### Crystals that contain lanthanum: looking for a chosen formation energy

Among 14 crystals that contain lanthanum, we want one whose formation energy comes to −0.6128 eV/atom, within 0.1000 eV/atom. Calculations run one candidate at a time with r2SCAN in VASP.

The table below lists the mean nearest-neighbour distance for each candidate, taken from earlier calculations.

| candidate | mean nearest-neighbour distance (Å) |
|---|---|
| LaGa3 (Cu3Au type) | 3.1454 |
| LaN2 (I4/mmm) | 1.6971 |
| LaLu5Al2O12 (Cm) | 1.9766 |
| LaCe2Ir9 (R3m) | 2.7550 |
| LaAgO3 (R-3c) | 2.1653 |
| La2MgCdAg4 (P4/mmm) | 3.1162 |
| CsLaSn2O6 (P4/mmm) | 2.2172 |
| LaYAu2O4 (P-3m1) | 2.1002 |
| La2Ti2O7 (Fd-3m) | 2.0648 |
| KLaZr2O6 (Amm2) | 2.1939 |
| Sr3LaBi2 (Immm) | 3.4432 |
| La2AlBiO6 (P-6m2) | 2.1458 |
| La2ScTiO6 (Fm-3m) | 2.1366 |
| LaYAl2O6 (Imm2) | 1.9829 |

To pick the next candidate, it helps that in earlier results for crystals that contain lanthanum, those with a larger mean nearest-neighbour distance mostly had a higher formation energy. First up is La2MgCdAg4, with a formation energy of −0.2697 eV/atom. Being too high, this points towards a smaller mean nearest-neighbour distance. The candidate LaCe2Ir9, with a mean nearest-neighbour distance of 2.7550 Å, gives −0.6399 eV/atom. So this is the one, and no further candidates need checking.